The aim is to identify the biaxial strain in the (001) plane for which InP (zinc blende) exhibits a mean nearest-neighbour distance of 2.5743 Å within 0.0008 Å. The calculations employ CHGNet 0.3.0 as implemented in the chgnet package. The available runs are restricted to settings of -2, -1, 0, +1 and +2 %.

A first calculation is made at +1 %, giving 2.5829 Å.

The value obtained so far is too high. Since stretching a crystal usually moves its atoms apart, the next run used -1 %, which gave 2.5738 Å.

With this result inside the tolerance, the search is complete after two runs in total.

From the interpolated results, exactly 2.5743 Å corresponds to a setting of about -0.89 %.